# Screening crystals of space group R3m that contain selenium by formation energy

Which of 9 crystals of space group R3m that contain selenium has a formation energy of -0.368 eV/atom, to within 0.020 eV/atom? We calculate the formation energy one candidate at a time with optB86b-vdW in VASP 6.6.1. From earlier calculations, the candidates have the following mean nearest-neighbour distances.

| candidate | mean nearest-neighbour distance (Å) |
|---|---|
| MoTeSe | 2.6085 |
| Mg2Hg3SeS4 | 2.5145 |
| Al2TeSe | 2.5649 |
| In2TeSe | 2.7651 |
| Mg2Zn3SeS4 | 2.3855 |
| GeSb2Se4 | 2.7932 |
| SnBiSbSe4 | 2.9059 |
| Ga2TeSe | 2.5189 |
| GeSb2Te2Se2 | 2.8787 |

Earlier work on crystals of space group R3m that contain selenium shows that their formation energies mostly grow with their mean nearest-neighbour distances, so the mean nearest-neighbour distance of a candidate is a fair guide to its formation energy.

The search begins with GeSb2Te2Se2. Its calculated formation energy is -0.179 eV/atom.

Too high, so we pick a smaller mean nearest-neighbour distance. For In2TeSe, with 2.7651 Å, we get -0.366 eV/atom.

This crystal meets the target of -0.368 eV/atom, so the search stops after two runs.